Goal: among 10 crystals of three elements, one with a maximum atomic spin moment of 2.57 μB, within 0.05 μB. I run LDA in CP2K 2026.2 on the candidates one after the other. The structures are not relaxed at this level. I took them from a PBE relaxation done beforehand. Earlier calculations give the following densities of states near the Fermi level for the candidates:

| candidate | DOS within 0.2 eV of the Fermi level (states/eV per atom) |
|---|---|
| Fe3CoB2 (Fmm2) | 0.755 |
| Fe3Mo3Sn2 (P-6m2) | 0.513 |
| TiMnCo2 (Heusler) | 0.483 |
| MgFeB4 (P6/mmm) | 0.389 |
| Cr2PI (Amm2) | 0.667 |
| CrGeTe2 (P-3m1) | 0.360 |
| CsMn2P2 (I4/mmm) | 0.653 |
| Mn6SnBi (P-6m2) | 1.010 |
| Mn2FeGe (Ama2) | 0.884 |
| ZnFeCo2 (P4/mmm) | 0.853 |

Earlier results for crystals of three elements show that those with a higher density of states near the Fermi level mostly have a smaller maximum atomic spin moment. I use this to choose the next candidate.

1. For Fe3CoB2, the first candidate, the result is 2.12 μB.
2. Below target. Next candidate: CsMn2P2, density of states near the Fermi level 0.653 states/eV per atom, which is lower. It gives 2.04 μB.
3. The result for CsMn2P2 moved away from the target, against the rule of thumb, so the density of states near the Fermi level is not all that counts. To bring the value up I chose TiMnCo2, whose density of states near the Fermi level of 0.483 states/eV per atom is lower. Its result is 3.38 μB.
4. A straight line through the last two results puts the target at a density of states near the Fermi level of about 0.586 states/eV per atom. Among those left, Fe3Mo3Sn2 comes nearest (0.513 states/eV per atom), and it gives 2.57 μB.

This is within tolerance, so the search ends here after four runs.